### Ca3SbN (Pm-3m): setting the Young's modulus by strain along [001] under uniaxial stress

The question is which strain along [001] under uniaxial stress brings the Young's modulus of Ca3SbN (Pm-3m) to 116.0 GPa, within 0.4 GPa. Calculations with PBEsol in Quantum ESPRESSO answer it. The set of possible settings is limited to 0, +1.2, +2.4 and +3.6 %.

The search starts at +1.2 %. The result is 122.2 GPa. Too high. A probe at +2.4 % is needed to find the direction. It yields 119.1 GPa.

A straight line through the last two runs reaches the target near +3.6 %. The nearest available setting is +3.6 %. It gives 116.2 GPa. This is close enough to 116.0 GPa. The search is complete.